Search over biaxial strain in the (0001) plane for a given band gap of ZnCd3S4 (P3m1)

The question addressed here is at which biaxial strain in the (0001) plane the band gap of ZnCd3S4 (P3m1) comes to 1.047 eV, allowing a deviation of 0.010 eV. Calculations with LDA, run in VASP, are used to answer it. Runs can be carried out at -2.4, -1.2, 0, +1.2 and +2.4 % and at no other settings.

The first run, at 0 %, gives 1.114 eV.

This is too high, and a single run does not show which way to move, so a second run is made at +2.4 %, which gives 1.141 eV.

That step moved away from the target. The search therefore turns to the other side, and the run at −2.4 % yields 1.023 eV.

From a straight line through the previous two points, the target should lie at about −1.4 %. The run at −1.2 %, the closest setting available, returns 1.078 eV.

No setting met the tolerance. −2.4 % and −1.2 % are neighbouring settings whose results lie on either side of the target of 1.047 eV, but neither comes close enough. The closer of the two is −2.4 %, with 1.023 eV, and a straight line between the two results reaches the target at about −1.9 %.

The table below lists every run described above in the order in which it was carried out.

| strain (%) | band gap (eV) |
|---|---|
| 0 | 1.114 |
| 2.4 | 1.141 |
| −2.4 | 1.023 |
| −1.2 | 1.078 |